We searched among 11 films with (100) faces that contain arsenic for one with a net spin moment per atom of 1.36 μB, within 0.07 μB, calculating the net spin moment per atom with PBEsol in Quantum ESPRESSO for one candidate at a time. Values of the density of states near the Fermi level for all candidates are available from earlier calculations and are listed below.

| candidate | crystal structure | film | DOS within 0.2 eV of the Fermi level (states/eV per atom) |
|---|---|---|---|
| Mn3AsP2(100) | – | 8 Å, As at the surface | 0.806 |
| CaCoNiAs2(100) | I-4m2 | 4.0 Å | 0.640 |
| Fe2As(100) | P4/nmm | 8.9 Å | 0.959 |
| BaFe2AsP(100) | I4mm | 3.8 Å | 0.766 |
| BaNbMnAs2(100) | I-4m2 | 4.0 Å | 0.517 |
| MnCoAs(100) | Pmm2 | 5.3 Å | 0.834 |
| Mn2As(100) | – | 7 Å, Mn at the surface | 0.745 |
| BaCoNiAs2(100) | I-4m2 | 4.0 Å | 0.793 |
| CdCoAs(100) | P4/nmm | 8.0 Å | 0.593 |
| Mn3FeAs2(100) | – | 7 Å, Fe at the surface | 0.833 |
| Mn3CuAs2(100) | – | 7 Å, Cu at the surface | 0.667 |

Earlier results for films with (100) faces that contain arsenic show that those with a higher density of states near the Fermi level mostly also have a larger net spin moment per atom, and this trend guided the choice among the candidates. We began with Mn2As(100), for which the calculation yields 1.75 μB. This is above the target, so we turned to a crystal with a lower density of states near the Fermi level, namely CaCoNiAs2(100) (0.640 states/eV per atom), which gives 0.00 μB. The value falls short of the target, and we therefore selected Mn3CuAs2(100), whose density of states near the Fermi level of 0.667 states/eV per atom is higher. Its calculation gives 1.33 μB. This crystal is therefore the one sought, and the search ended after three runs.